We look for the strain along [110] under uniaxial stress that gives BaTiO3 (P4mm) a density of 6.096 g/cm³, to within 0.005 g/cm³. Each run is a PBEsol calculation in VASP. For this search, the available settings are -2.4, -1.2, 0, +1.2 and +2.4 %. Values in between cannot be calculated.

We start at +2.4 %. The result is 6.064 g/cm³. We know that stretching a crystal usually lowers its density. The current value is too low. This points to 0 % as the next setting. The result is 6.119 g/cm³. Draw a straight line through the last two results. It hits the target at about +1.0 %. We run the nearest setting, +1.2 %, and get 6.093 g/cm³. Close enough. The target of 6.096 g/cm³ is reached, and the search ends after three runs.